### Target volume per atom of CrAgTeSe (R3m) reached through the biaxial strain in the (0001) plane

Calculations with optB88-vdW in VASP 6.6.1 are used to find the biaxial strain in the (0001) plane at which CrAgTeSe (R3m) has a volume per atom of 27.296 Å³, to within 0.050 Å³. Calculations are available for -3, -1.5, 0, +1.5 and +3 % only.

The search is started at 0 %, which gives 27.658 Å³. So far the value is too high. -3 % is tried next, since stretching a crystal usually gives it more volume. It gives 27.261 Å³. The target is thus met within the tolerance after two runs. An interpolation between the runs gives about -2.74 % as the setting for exactly 27.296 Å³.